Which strain along [001] under uniaxial stress brings PbSe (rock salt) to the set mean nearest-neighbour distance

Target: a mean nearest-neighbour distance of 3.1048 Å for PbSe (rock salt), within 0.0006 Å, to be reached by adjusting the strain along [001] under uniaxial stress. Runs use PET-OMat-S in UPET 0.3.1. Runs are possible only at 0, +1.2, +2.4 and +3.6 %.

Starting at 0 %: 3.1087 Å.

+2.4 % comes next, because the first run, made at an extreme setting, gave too high a value and left settings on one side only. Result: 3.1008 Å.

By a straight line through the last two points, the target lies at about +1.2 %. The run at +1.2 %, the closest setting available, gives 3.1050 Å.

Target reached within the tolerance after three runs, so no further runs are needed.